Calculations with EAM in LAMMPS were used to determine at which biaxial strain in the (0001) plane the volume per atom of Fe2Ni (P-3m1) came to 10.988 Å³, within 0.030 Å³. The calculations were restricted to the settings -3.6, -2.4, -1.2 and 0 %, and no other values were accessible.

Starting at -2.4 %, the first result was 10.573 Å³. The result up to this point had been too low. As stretching a crystal usually gives it more volume, -1.2 % lay on the side that should correct this, and it gave 10.776 Å³. A linear estimate from the last two runs put the target at about +0.1 %, so the next run was made at the nearest available setting, 0 %. It gave 10.983 Å³. This met the target within the tolerance, which concluded the search.